Using SevenNet-0 in SevenNet, we look for a crystal with a change in volume per atom of 2.390 %, within 0.200 %, among 14 indium-doped crystals. The candidates are calculated one by one.

From earlier calculations we already know the distance to the site's neighbours of every candidate. Here they are:

| candidate | crystal structure | defect | mean distance to neighbours (Å) |
|---|---|---|---|
| MgZn2CdS4 | R3m | In-doped, cell of 32 atoms | 2.5247 |
| WSiGe | I4mm | In-doped, cell of 27 atoms | 2.7649 |
| Mg3Zn2CdO6 | P3m1 | In-doped, cell of 36 atoms | 2.1339 |
| SiGe4Sn5 | R3m | In-doped, cell of 30 atoms | 2.7843 |
| GeO2 | P4_2/mnm | In-doped, cell of 24 atoms | 2.1170 |
| Sn3Te2S | P-3m1 | In-doped, cell of 24 atoms | 3.1708 |
| Cd2HgTe3 | Pm | In-doped, cell of 24 atoms | 2.8974 |
| Sc2GeTe4 | I-4m2 | In-doped, cell of 35 atoms | 3.0983 |
| Zn2Cd3HgS6 | Cm | In-doped, cell of 36 atoms | 2.5086 |
| MnPt3 | Cu3Au type | In-doped, cell of 32 atoms | 2.8379 |
| Na2CdSiO4 | C222_1 | In-doped, cell of 32 atoms | 2.0646 |
| Ir5Sn7 | I4mm | In-doped, cell of 36 atoms | 2.7721 |
| AlGa5N6 | Cm | In-doped, cell of 48 atoms | 2.1207 |
| YAl3B4O12 | R32 | In-doped, cell of 40 atoms | 1.9713 |

Earlier results tell us something useful here: among indium-doped crystals, the change in volume per atom is mostly smaller when the distance to the site's neighbours is larger. The choice of candidates follows this trend.

Our first run is for In-doped YAl3B4O12, which gives 5.127 %. We need a lower result, which points to a larger distance to the site's neighbours. In-doped Zn2Cd3HgS6, with 2.5086 Å, gives 0.111 %. The last two results, joined by a straight line, point to a distance to the site's neighbours of about 2.2645 Å. Among those left, In-doped Mg3Zn2CdO6 is closest at 2.1339 Å. It gives 2.529 %. That meets the target of 2.390 % within the tolerance, so this is the crystal we wanted.